The target is a minimum direct gap of 3.1 eV within 0.1 eV. Candidates are 8 crystals that contain antimony, calculated successively with optB88-vdW in VASP. Structures were relaxed beforehand with PBEsol.

Known values of mean atomic mass for all candidates are given below.

```
candidate    structure  mean atomic mass (u)
Al2In3SbAs4         Cm                  82.0
Al5In3Sb8           Cm                  90.8
LaSb5O12          R-3m                  52.2
Al2SbP            P3m1                  51.7
ScSb5O12          R-3m                  47.0
Al5InSb6          Pmm2                  81.7
YSb5O12           R-3m                  49.4
TaSbO5            I4mm                  54.7
```

Earlier results for crystals that contain antimony show that a higher mean atomic mass mostly goes with a smaller minimum direct gap, which guides the choice.

Al5In3Sb8 is tried first, with a minimum direct gap of 0.7 eV.

To raise the result, the next candidate has a lower mean atomic mass: TaSbO5 at 54.7 u, yielding 1.9 eV.

The result falls short of the target. Next is ScSb5O12, with a lower mean atomic mass of 47.0 u, which yields 3.1 eV.

This crystal fulfils the requirement, and the search is complete after three runs.